We search for the share of O replaced by P at which the lattice parameter a of RuWO4 (Cmmm) reaches 7.156 Å within 0.070 Å, using r2SCAN calculations in VASP. The available settings are limited to 0, 6.25, 12.5 and 25 %.

We start at 12.5 % and obtain 7.295 Å. This is too high, and a single run does not show which way to go, so we add a run at 6.25 %. It gives 6.951 Å. No setting meets the tolerance. The target of 7.156 Å lies between the results for 6.25 % and 12.5 %, which are neighbouring settings, but neither result falls within the tolerance. The closer of the two is 12.5 %, with 7.295 Å. A linear interpolation between the two results reaches the target at about 10.0 %.